Looking through crystals of three elements for a suitable elastic constant C11

This part looks for a crystal among 15 crystals of three elements whose elastic constant C11 is 76.93 GPa, with a tolerance of 9.00 GPa. Candidates are calculated one after the other with LDA, using VASP.

Earlier calculations give the volume per atom for every candidate, as shown in the following table.

\begin{tabular}{lr}
\hline
candidate & volume per atom (Å³) \\
\hline
TiNiGe (half-Heusler) & 14.25 \\
Sn2SeS (P4/mmm) & 24.47 \\
Ga2NiRu (P4/mmm) & 12.35 \\
Zn2CdS3 (P3m1) & 20.35 \\
Ni2AgSn (Heusler) & 13.71 \\
Zn2CdTe3 (P3m1) & 29.03 \\
Ge2SeS (P4/mmm) & 19.90 \\
RbYTe2 (R-3m) & 34.70 \\
Ga2AsP (P3m1) & 20.82 \\
AlAgGe (half-Heusler) & 18.66 \\
TiWO4 (I-4m2) & 10.59 \\
Rb3ICl2 (P-6m2) & 36.20 \\
AgBiF4 (R-3m) & 14.53 \\
Pb5SeS4 (I4/mmm) & 25.59 \\
Al3NiPd (P3m1) & 14.33 \\
\hline
\end{tabular}

Earlier results for crystals of three elements show that those with a larger volume per atom mostly have a lower value of the elastic constant C11. This was used to guide the choice of candidates.

Starting with Ge2SeS, the elastic constant C11 comes out as 140.98 GPa. The value is too high. The next choice is therefore Sn2SeS, which has a larger volume per atom of 24.47 Å³, and its result is 103.63 GPa. A linear estimate points to a volume per atom of about 27.74 Å³. Among the remaining crystals, Zn2CdTe3 is closest (29.03 Å³). For it, 82.92 GPa is found. This result is close enough to the target of 76.93 GPa, so the search ends with this crystal after three runs.